Find the biaxial strain in the (001) plane for which the density of ZrZnAgC2 (I-4m2) is 4.948 g/cm³, to within 0.010 g/cm³. The density comes from revPBE calculations in GPAW. The available settings are -2.4, -1.6, -0.8 and 0 %. There are no runs at any other setting.

We start at −2.4 %. That gives 5.077 g/cm³. Current value: too high. The physics says that stretching a crystal usually lowers its density, so the next setting is −1.6 %, and it yields 5.023 g/cm³. A linear estimate from the last two runs gives about −0.49 %. The closest available setting is −0.8 %, and it gives 4.970 g/cm³. That moved toward the target without reaching it. The next run, further on at 0 %, gives 4.919 g/cm³. No available setting hits 4.948 g/cm³ within the tolerance. The two neighbours −0.8 % and 0 % bracket it, and of these −0.8 % is closer, at 4.970 g/cm³. Linear interpolation between them puts the target at about −0.45 %.

Here are all the runs from above, in the order they were done.

| strain (%) | density (g/cm³) |
|---|---|
| −2.4 | 5.077 |
| −1.6 | 5.023 |
| −0.8 | 4.970 |
| 0 | 4.919 |